For SrTiGeO5 (P2_1/c), which biaxial strain in the (001) plane gives a band gap of 2.88 eV, within 0.01 eV? We answer this with calculations in the unnamed plane-wave code, using PBEsol. The choice of settings is limited to -2.4, -1.2, 0, +1.2 and +2.4 %, and no further values can be calculated.

We begin at 0 %, which gives 2.93 eV. The value is too high. A single run cannot tell us in which direction to move, so we try −1.2 % next, which gives 2.98 eV. From the last two runs, a linear estimate places the target near +1.2 %. The run at +1.2 %, the nearest available, yields 2.88 eV. Since this is close enough to 2.88 eV, the search ends at this point.